We want to find, among 14 crystals that contain tin, one whose Fermi velocity is 7.4 ×10⁵ m/s to within 0.2 ×10⁵ m/s. Each candidate is calculated in turn with LDA in GPAW 26.7.0. These calculations start from structures that had already been relaxed with rev-vdW-DF2.

The mean atomic mass is already known for every candidate and is listed below.

| candidate | mean atomic mass (u) |
|---|---|
| CdSnTeSe (R3m) | 109.42 |
| CdSnTe2 (P4mm) | 121.58 |
| ZnSnSe2 (P4mm) | 85.51 |
| ZnSnN2 (P-6m2) | 53.03 |
| SiSn2C (P-6m2) | 69.38 |
| SnPbSbH (Amm2) | 112.17 |
| HgSnTeSe (R3m) | 131.47 |
| SnTeSe (P3m1) | 108.43 |
| CdSnBiSb (Pmm2) | 140.47 |
| SnPbSbF (Amm2) | 116.67 |
| SnPbNF (Pmm2) | 89.73 |
| ZnSnTe2 (P4mm) | 109.82 |
| SiSnPbC (Pmm2) | 91.50 |
| SnPbSbCl (Amm2) | 120.78 |

The choice is guided by a pattern seen in earlier results for crystals that contain tin: a higher mean atomic mass mostly comes with a higher Fermi velocity. Starting with SnPbSbF, the Fermi velocity is 6.2 ×10⁵ m/s. Below target. The next choice is HgSnTeSe, with a higher mean atomic mass of 131.47 u. Its result is 7.4 ×10⁵ m/s. With this result the search is complete, as this crystal is the one we set out to find.